For AlGaIn2O6 (R3), the task is to locate the strain along [0001] under uniaxial stress that gives a volume per atom of 11.263 Å³, with a tolerance of 0.009 Å³. The runs are done with PBE in VASP 6.6.1. The calculations can only be run at the following settings: 0, +0.75, +1.5 and +2.25 %.

A first calculation at 0 % yields 11.245 Å³.

Our current result is too low. We know from physics that stretching a crystal usually gives it more volume. This points to +1.5 % as the next setting, and the calculation gives 11.337 Å³.

Since the results at 0 % and +1.5 % bracket the target, we choose +0.75 %, which lies between them, and obtain 11.291 Å³.

Since 0 % and +0.75 % are adjacent settings and the target of 11.263 Å³ lies between their results, the search cannot be refined any further. Neither result is within the tolerance. We report 0 % as the closer one, with 11.245 Å³. Drawing a straight line between the two results, the target would be reached at about +0.29 %.